### Share of Cs replaced by Rb as a control on the band gap of Cs2AgBiF6 (Fm-3m)

Using PBEsol in GPAW 26.7.0, we look for the share of Cs replaced by Rb that brings the band gap of Cs2AgBiF6 (Fm-3m) to 2.276 eV, within 0.010 eV. Runs are available at 0, 25, 50, 75 and 100 % and at no other setting, so the answer must be one of these.

At 75 %, our first run yields 2.343 eV.

The value lies above the target. A single run gives no direction, so we add a second run at 50 %, which gives 2.396 eV.

The value drifts the wrong way, so we switch to the other side with 100 % and obtain 2.277 eV.

The result matches 2.276 eV within the tolerance, which ends the search.

The table below lists every run described above, in the order in which we made them.

| share replaced (%) | band gap (eV) |
|---|---|
| 75 | 2.343 |
| 50 | 2.396 |
| 100 | 2.277 |